## Finding the biaxial strain in the (0001) plane at which GaIn5P6 (P3m1) reaches a given minimum direct gap

Which biaxial strain in the (0001) plane gives GaIn5P6 (P3m1) a minimum direct gap of 1.21 eV, to within 0.02 eV? Calculations with HSE06@PBE in GPAW are used to find out. Before the calculations, each structure was relaxed using r2SCAN. Consider only -2, -1, 0, +1 and +2 %, since runs at any other setting are not possible here.

The first run, at 0 %, gives 1.16 eV.

The result falls short of the target. With only one run the direction is unknown, so we calculate at -1 % as well and obtain 1.24 eV.

No available setting meets the tolerance. The target 1.21 eV falls between the results for -1 % and 0 %, which are adjacent settings. The closest result is 1.24 eV, at -1 %. A straight line between the two results gives about -0.6 % for the target.